**The net spin moment per atom across crystals that contain arsenic: looking for a given value**

There are 8 crystals that contain arsenic to choose from. The target is a net spin moment per atom of 1.491 μB, with a tolerance of 0.040 μB. The candidates are calculated one after another with SCAN in VASP. The crystal structures had been relaxed with PBE before these calculations.

We begin with known values. The following table gives the density of states near the Fermi level of each candidate from earlier calculations.

```
candidate	structure	DOS within 0.2 eV of the Fermi level (states/eV per atom)
Fe6SnAs	P-6m2	0.550
CrAs	NiAs type	0.469
CrAs	Pnma	0.503
FeAs	NiAs type	0.984
MnAs	NiAs type	0.435
SrCr2As2	I4/mmm	0.592
FeRhBiAs	P3m1	0.695
MnRhBiAs	P3m1	0.343
```

Earlier results for crystals that contain arsenic show a trend. Those with a higher density of states near the Fermi level mostly have a smaller net spin moment per atom. We use this to guide the choice.

1. For the first run, I chose FeAs. Its calculated net spin moment per atom is 0.915 μB.
2. This result is too low. So the next candidate should have a lower density of states near the Fermi level. I chose FeRhBiAs, with a density of states near the Fermi level of 0.695 states/eV per atom. It gives 0.718 μB.
3. The result for FeRhBiAs moved away from the target, against the rule of thumb. So the density of states near the Fermi level is not all that counts. The search continues. Since the value is too low, the search moves to a lower density of states near the Fermi level. The next candidate is CrAs (NiAs type), with 0.469 states/eV per atom. It gives 1.487 μB.

The result lies within the tolerance. This crystal is the answer, found after three runs.